# Choosing the thickness of a film with (11-20) faces that gives ZnCdSe2 (R3m) a target mean nearest-neighbour distance

At which thickness of a film with (11-20) faces does ZnCdSe2 (R3m) reach a mean nearest-neighbour distance of 2.4520 Å, within 0.0010 Å? This is answered with PET-OMAD-S calculations in UPET. Only the settings 4.1, 6.2, 8.3 and 10.3 Å are available for calculation.

Run 1 is at 10.3 Å and gives 2.4608 Å. At the starting setting, which lies at one end of the range, the value came out too high. All remaining candidates lie on one side of this setting. Of these, 6.2 Å was run next. Its result is 2.4493 Å. The results at 6.2 Å and 10.3 Å bracket the target. A run at 8.3 Å, between them, gives 2.4520 Å. The deviation from 2.4520 Å is within the tolerance. In total, the search took three runs.